Calculations with G0W0@PBE in VASP determine at which strain along [100] under uniaxial stress the band gap of SiO2 (rutile) reaches 7.794 eV, to within 0.010 eV. The crystal structures were relaxed beforehand with PBE. Calculations are available only at -1.6, -0.8, 0, +0.8 and +1.6 %.

The search starts at 0 %, which gives 7.770 eV.

This is too low, and a single run does not show which way to go. A second run at -0.8 % gives 7.819 eV. Between -0.8 % and 0 % the result crosses 7.794 eV, yet neither setting falls within tolerance. The nearer of the two is 0 %, giving 7.770 eV. Interpolating linearly between them gives about -0.39 % for the target.